**Searching crystals that contain gallium for a target maximum zone-centre phonon frequency without LO shift**

The aim is to find, among 9 crystals that contain gallium, one with a maximum zone-centre phonon frequency without LO shift of 628.47 cm⁻¹ to within 10.00 cm⁻¹. Each candidate was calculated in turn with PET-OMat-S in UPET 0.3.1.

The table gives the volume per atom of each candidate, taken from earlier calculations.

| candidate | volume per atom (Å³) |
|---|---|
| AlGa4P3N2 (R3m) | 16.784 |
| GaAlN2 (R3m) | 11.195 |
| Li2GaPTe (P4/mmm) | 20.273 |
| GaB3SbAs3 (R3m) | 17.442 |
| GaIn2Sb2P (P3m1) | 30.941 |
| MgGaInO4 (Imma) | 12.051 |
| YSc3GaN5 (R3m) | 11.804 |
| Ga2Mo3 (P4/mbm) | 15.385 |
| La2GaIn (P4/mmm) | 28.964 |

Earlier results for crystals that contain gallium suggest that the maximum zone-centre phonon frequency without LO shift is mostly lower where the volume per atom is larger, and the search uses this as a guide.

1. For Li2GaPTe, the first candidate, the maximum zone-centre phonon frequency without LO shift is 403.99 cm⁻¹.
2. That is too low, so next is a crystal with a smaller volume per atom: MgGaInO4, at 12.051 Å³. It gives 608.97 cm⁻¹.
3. From the last two runs, a linear estimate points to a volume per atom of about 11.269 Å³. GaAlN2, with 11.195 Å³, is closest among the rest and yields 692.99 cm⁻¹.
4. That is too high, so next is a crystal with a larger volume per atom: YSc3GaN5, at 11.804 Å³. It gives 633.67 cm⁻¹.

This crystal matches the target of 628.47 cm⁻¹, and the search stops.